Matching a desired electron affinity across films that contain nitrogen

We seek, among 8 films that contain nitrogen, a crystal whose electron affinity equals 2.4 eV to within 0.1 eV, calculating the electron affinity of each candidate in turn with VASP using PBEsol+D3(BJ). All crystals were first relaxed at the PBEsol level, and these structures were then used throughout. Earlier calculations provide the band gap for every candidate, as summarised below.

| candidate | crystal structure | film | band gap (eV) |
|---|---|---|---|
| AlBN2(11-20) | P3m1 | 10.0 Å | 2.61 |
| MgGeN2(100) | Pna2_1 | 13.7 Å | 1.44 |
| In2AsN(11-20) | P3m1 | 7.7 Å | 0.38 |
| ZnSiN2(11-20) | P3m1 | 9.1 Å | 1.08 |
| Si2GeN4(100) | P2_1/m | 13.5 Å | 1.23 |
| AlN(10-10) | wurtzite | 5.4 Å | 2.54 |
| Si3N4(0001) | P6_3/m | 5.8 Å | 2.26 |
| AlGaAsN(11-20) | P3m1 | 10.6 Å | 0.30 |

Earlier results for films that contain nitrogen point to a common trend: where the band gap is larger, the electron affinity is mostly smaller. This relation guided the choice of candidates.

The first candidate is Si3N4(0001), whose electron affinity comes out as 4.0 eV. Because the last value is too high, AlBN2(11-20) is chosen next for its larger band gap of 2.61 eV, yielding 2.5 eV. As this result meets the target within the tolerance, this crystal is the one being looked for, and the search was complete after two runs.